Sought is the crystal among 11 crystals of space group P-6m2 with a longitudinal speed of sound of 8.1 km/s, within 0.2 km/s. The longitudinal speed of sound is calculated one candidate at a time with PET-OMAD-S in UPET. From previous calculations, the mean nearest-neighbour distance is available for each candidate. These values are given below.

```
candidate  mean nearest-neighbour distance (Å)
TiNbIr6                                 2.7073
BaAlGa                                  2.9132
KIn6Cu4                                 2.7426
HfVN2                                   2.1174
HfNbN2                                  2.2109
Ag6RhIr                                 2.7973
VWN2                                    2.1078
Sc5GaN6                                 2.1098
Li5Hg                                   2.9432
Mo2SiC                                  2.2764
Hf2NbMoN4                               2.1930
```

Among crystals of space group P-6m2, a larger mean nearest-neighbour distance has mostly been found together with a lower longitudinal speed of sound in earlier calculations, and the search is guided accordingly.

The search starts with HfNbN2, for which 6.3 km/s is obtained. Since the value is too low, Sc5GaN6 is calculated next for its smaller mean nearest-neighbour distance of 2.1098 Å. The result is 8.0 km/s. With two runs made in total, this crystal is identified as the one sought.